**Identifying a crystal among crystals of space group P-6m2 with a required maximum zone-centre phonon frequency without LO shift**

This brief records a search among 10 crystals of space group P-6m2 for a maximum zone-centre phonon frequency without LO shift of 610.08 cm⁻¹ (tolerance 20.00 cm⁻¹). Each candidate is calculated in turn with the unnamed code at the r2SCAN level.

Earlier calculations provide the volume per atom for every candidate, as given in the following table.

```
candidate	volume per atom (Å³)
AlGaIn2Se6	24.593
AlGaIn2S6	20.903
SrCdSi	27.074
TiAl2Rh	15.237
TiSiO4	20.428
VMo3N4	9.686
Ta4NbP5	15.837
CaLiGa	23.270
AlGaIn2O6	11.189
ZrHfNb2N4	11.202
```

The selection is guided by a trend seen in earlier results for crystals of space group P-6m2: those with a larger volume per atom tend to have a lower maximum zone-centre phonon frequency without LO shift. TiSiO4 is calculated first. Its maximum zone-centre phonon frequency without LO shift is 1207.12 cm⁻¹. Since the value exceeds the target, the next candidate has a larger volume per atom. This is SrCdSi (27.074 Å³), which yields 271.97 cm⁻¹. A straight line through the last two results puts the target at a volume per atom of about 24.671 Å³. Of the remaining candidates, AlGaIn2Se6 comes closest (24.593 Å³), and it gives 356.42 cm⁻¹. The value lies below the target. Moving to a smaller volume per atom, the next choice is AlGaIn2S6 (volume per atom: 20.903 Å³), with the result 445.10 cm⁻¹. The search ends without a match. Based on the results so far and the rule guiding the search, the wanted crystal should have a volume per atom between 20.428 Å³ and 20.903 Å³, yet none of the untried candidates falls in that range. The closest result was that of AlGaIn2S6, at 445.10 cm⁻¹.